The target was a minimum direct gap of 3.115 eV, within 0.060 eV, among 11 films that contain aluminium. Each candidate was calculated separately with PBE in GPAW 26.7.0.

Before the search, the mean nearest-neighbour distance of each candidate was known from earlier calculations. The values were these.

| candidate | crystal structure | film | mean nearest-neighbour distance (Å) |
|---|---|---|---|
| AlP(10-10) | wurtzite | 10.0 Å | 2.3367 |
| Al2GaAs3(100) | Imm2 | 4.1 Å | 2.4229 |
| AlIn2SbAs2(11-20) | P3m1 | 8.7 Å | 2.6006 |
| AlN(001) | rock salt | 6.1 Å | 2.0242 |
| BaAl2Si2(010) | Pnma | 8.5 Å | 2.6365 |
| InAlSb2(11-20) | P3m1 | 9.1 Å | 2.7204 |
| AlGa2As3(11-20) | P3m1 | 6.1 Å | 2.4789 |
| AlAgO2(11-20) | R-3m | 5.8 Å | 1.8897 |
| AlAs(110) | – | 12 Å, As at the surface | 2.4576 |
| Al2InAs2P(100) | Imm2 | 6.1 Å | 2.4634 |
| AlIn2P3(11-20) | P3m1 | 4.1 Å | 2.4133 |

In earlier results for films that contain aluminium, those with a larger mean nearest-neighbour distance had mostly shown a smaller minimum direct gap. The candidates were selected on this basis.

BaAl2Si2(010) was calculated first and gave 0.512 eV. A result that low called for a smaller mean nearest-neighbour distance. The next candidate, AlN(001), with a mean nearest-neighbour distance of 2.0242 Å, gave 3.140 eV. The result matched the target of 3.115 eV within the tolerance, so this crystal was the one sought.